### A search among crystals that contain nickel for a chosen Young's modulus

Which of 11 crystals that contain nickel has a Young's modulus of 59.19 GPa, within 5.00 GPa? The Young's modulus is calculated for one candidate at a time, with MACE-MPA-0 in MACE 0.3.16. From earlier calculations, we already have the volume per atom for each candidate:

```json
[
  {"candidate": "Fe2Ni4Ir3 (Imm2)", "volume per atom (Å³)": 12.527},
  {"candidate": "ZrNiSi2 (Pmc2_1)", "volume per atom (Å³)": 14.968},
  {"candidate": "LiNi3C (Pm-3m)", "volume per atom (Å³)": 10.596},
  {"candidate": "ZrNiSi4 (R-3m)", "volume per atom (Å³)": 15.830},
  {"candidate": "Al8CoNi4Ag (P2/m)", "volume per atom (Å³)": 13.802},
  {"candidate": "MnFeNiPt (Pmmm)", "volume per atom (Å³)": 13.113},
  {"candidate": "MnCoNi6 (P4/mmm)", "volume per atom (Å³)": 11.224},
  {"candidate": "CoNi4Si10 (C2/m)", "volume per atom (Å³)": 13.318},
  {"candidate": "Ni5CuSe6 (R-3)", "volume per atom (Å³)": 15.877},
  {"candidate": "CoNi2Pd (P3m1)", "volume per atom (Å³)": 12.249},
  {"candidate": "VCoNiRuSi8 (Cm)", "volume per atom (Å³)": 14.093}
]
```

The choice is guided by earlier results. In crystals that contain nickel, a larger volume per atom mostly comes with a lower Young's modulus.

We start with Fe2Ni4Ir3. The result is 277.84 GPa.

Too high. We move to a larger volume per atom and pick Ni5CuSe6 (15.877 Å³). The result is 55.77 GPa.

This is within the tolerance. It is the crystal we were looking for.